**Finding the biaxial strain in the (001) plane that gives InP (zinc blende) a chosen minimum direct gap**

At what biaxial strain in the (001) plane does the minimum direct gap of InP (zinc blende) reach 0.31 eV, to within 0.01 eV? We answer this with PBE calculations in Quantum ESPRESSO 7.5. Calculations are available only at -1, 0, +1 and +2 %, so the answer has to be one of these settings.

A first calculation at 0 % yields 0.42 eV.

We are above the target, but one result is not enough to fix the direction. A run at +2 % gives 0.20 eV.

A straight line through the last two runs reaches the target at about +1.0 %. The nearest available setting is +1 %, which gives 0.31 eV.

The result is therefore acceptable and no further runs are needed.

The complete sequence of runs is set out in the following table.

| strain (%) | minimum direct gap (eV) |
|---|---|
| 0 | 0.42 |
| 2 | 0.20 |
| 1 | 0.31 |